## The change in volume per atom of cadmium-doped crystals and the search for a match

Among 9 cadmium-doped crystals, we look for one with a change in volume per atom of 0.465 %, within 0.050 %. The change in volume per atom is calculated for one candidate at a time with PBE in the unnamed code.

Here is the distance to the site's neighbours for each candidate, as found in earlier calculations.

```
candidate  crystal structure                                                               defect  mean distance to neighbours (Å)
AlGaAsN                 P3m1                                           Cd-doped, cell of 36 atoms                           2.4364
Sc4AlInN6               C2/m                                           Cd-doped, cell of 24 atoms                           2.3352
Mg2AgPd                 Cmmm  Cd-doped, +1.2% biaxial strain in the (110) plane, cell of 32 atoms                           3.0958
GaIn3N4                   Cm  Cd-doped, +1.2% biaxial strain in the (001) plane, cell of 32 atoms                           2.2545
Sc4In3N7                C2/m                                           Cd-doped, cell of 28 atoms                           2.4071
Mg5Al3                  Amm2                                           Cd-doped, cell of 64 atoms                           3.0939
ScAuSn          half-Heusler                                           Cd-doped, cell of 48 atoms                           2.8891
Hg5Te3Se2                R3m                                           Cd-doped, cell of 30 atoms                           2.8448
SrLiSbS3              P2_1/c                                           Cd-doped, cell of 24 atoms                           2.6605
```

The choice of candidates is guided by what earlier results show for cadmium-doped crystals: a larger distance to the site's neighbours usually comes with a smaller change in volume per atom.

We start with Cd-doped Mg2AgPd. Its change in volume per atom is 0.388 %.

The result is below the target. Turning to a crystal with a smaller distance to the site's neighbours, we pick Cd-doped Mg5Al3 (3.0939 Å) and get 0.436 %.

With this, the target of 0.465 % is met within the tolerance, and the search among the crystals is over.